Here we search among 10 crystals of space group Pc for one with an effective electron mass of 0.530 mₑ, within 0.020 mₑ. Each candidate is calculated in turn with PBE in VASP.

For each candidate, the band gap is available from previous calculations and is listed below.

\begin{tabular}{lr}
\hline
candidate & band gap (eV) \\
\hline
Ga3AlN4 & 2.3 \\
WSnO5 & 0.8 \\
HfCd2SiN4 & 1.4 \\
ScNbO4 & 2.6 \\
Mg2GeSnN4 & 1.7 \\
ZrSnO4 & 2.8 \\
Al2CuAgSe4 & 0.8 \\
Al3InO6 & 3.3 \\
Cd2SiSnN4 & 0.6 \\
Cd2SiGeN4 & 1.2 \\
\hline
\end{tabular}

To choose the next candidate, we rely on a trend seen in earlier results for crystals of space group Pc: a larger band gap mostly comes with a larger effective electron mass.

For the first candidate, Al2CuAgSe4, the calculation gives 0.115 mₑ. That is too low, so next comes a crystal with a larger band gap: Mg2GeSnN4, whose band gap is 1.7 eV. It gives 0.194 mₑ. Since this falls short, the next candidate should have a larger band gap. We take Ga3AlN4, with 2.3 eV, and get 0.200 mₑ. The result is below the target, so we pick a crystal with a larger band gap. ZrSnO4, at 2.8 eV, gives 0.533 mₑ. So this is the crystal in question, and no further candidates need to be checked.